**Tuning the mean nearest-neighbour distance of MoP (WC type) by biaxial strain in the (0001) plane**

The mean nearest-neighbour distance of MoP (WC type) is to be brought to 2.438 Å, within 0.001 Å, by choosing the biaxial strain in the (0001) plane. The calculations use VASP 6.6.1 with PBEsol. Calculations can be done at 0, +1.2, +2.4 and +3.6 % and at no other setting.

A first calculation at +2.4 % yields 2.457 Å.

It is known that stretching a crystal usually moves its atoms apart. With the current value too high, the search continues at 0 %, which yields 2.438 Å. This agrees with 2.438 Å to within the tolerance, and the search is complete.